**Matching a set density for Zr2HfVN4 (P4mm) by varying the biaxial strain in the (001) plane**

To find the biaxial strain in the (001) plane giving Zr2HfVN4 (P4mm) a density of 8.63 g/cm³ (tolerance 0.02 g/cm³), a series of PBE calculations was carried out in VASP 6.6.1. Results can only be obtained for -1, 0, +1 and +2 %.

At +2 %, the first calculation gives 8.24 g/cm³. At this stage the result is too low. It is known that stretching a crystal usually lowers its density, so the search moved to +1 %, which gave 8.37 g/cm³. The last two runs, joined by a straight line, reach the target at approximately -1.0 %. The next run is therefore at -1 %, which gives 8.64 g/cm³. With 8.64 g/cm³ at -1 %, the target of 8.63 g/cm³ is reached. In total, three runs were made.

All runs described above are listed below in the order in which they were carried out.

| strain (%) | density (g/cm³) |
|---|---|
| 2 | 8.24 |
| 1 | 8.37 |
| -1 | 8.64 |